Among 12 crystals that contain osmium, we search for one whose volume per atom equals 15.131 Å³ to within 0.200 Å³. Each candidate is calculated in turn with PBE in VASP 6.6.1.

We start from the mean atomic mass of the candidates, which is known and listed here.

```
candidate           mean atomic mass (u)
Li2NbOsO6 (R3)                        39
FeOsWB2 (Pnnm)                        90
Li2VOsO6 (R3)                         35
FeNi2OsB4 (Pm)                        51
Ru3Os (Imm2)                         123
Co2Os4Mo9 (Cmm2)                     116
Dy3Ni2Os6B6 (Fmmm)                   107
Pt2Os (Immm)                         193
NaCa2OsO6 (Fm-3m)                     39
La7Ni2Os2B9 (C2/m)                    78
MgTiOs2C4 (P4mm)                      63
Mn2Os5B4 (Pbam)                      100
```

Earlier results for crystals that contain osmium show that those with a higher mean atomic mass mostly have a larger volume per atom. This trend guides the choice among the candidates. For FeNi2OsB4, the first candidate, the calculated volume per atom is 8.540 Å³. This is too low, so a crystal with a higher mean atomic mass is chosen next: Ru3Os, with a mean atomic mass of 123 u. It gives 13.888 Å³. That falls short of the target, which points to a higher mean atomic mass. The next candidate is Pt2Os (193 u), and it yields 15.079 Å³. That crystal meets the target within the tolerance, so the search concludes here, having taken three runs.